This entry determines the biaxial strain in the (001) plane at which MnS (rock salt) attains a volume per atom of 17.083 Å³, within a tolerance of 0.060 Å³. The calculations use MACE-MPA-0 and were run in MACE. It should be understood that results can be obtained solely at -2.4, -1.2, 0, +1.2 and +2.4 %.

Starting at -1.2 %, one obtains 16.453 Å³. At this stage the result is too low. It is known that stretching a crystal usually gives it more volume, and the search therefore moves to 0 %, where the value is 16.750 Å³. On a linear estimate from the preceding two runs, the target should be met near +1.3 %. The next run is at +1.2 %, the nearest setting available, and gives 17.050 Å³. It agrees with the target of 17.083 Å³ within the tolerance, which concludes the search.